We sought the pressure at which the lattice parameter a of In3Ni2 (P-3m1) reaches 4.25 Å within 0.01 Å, using PBE calculations in CP2K 2026.2. Calculations are available only at the following settings: 0, 4, 8 and 16 GPa.

The first setting, 0 GPa, gives a value of 4.45 Å. It is known that pressure usually shortens the lattice parameters. As the value so far was too high, the search moved to 8 GPa, where the result was 4.33 Å. From a linear estimate based on the last two runs, the target should be reached near 13.3 GPa. The run at 16 GPa, the nearest available setting, gives 4.25 Å. The result is within the tolerance, so no further runs were required.

All of the calculations discussed in this section are listed below in the order of execution.

\begin{tabular}{lr}
\hline
pressure (GPa) & a (Å) \\
\hline
0 & 4.45 \\
8 & 4.33 \\
16 & 4.25 \\
\hline
\end{tabular}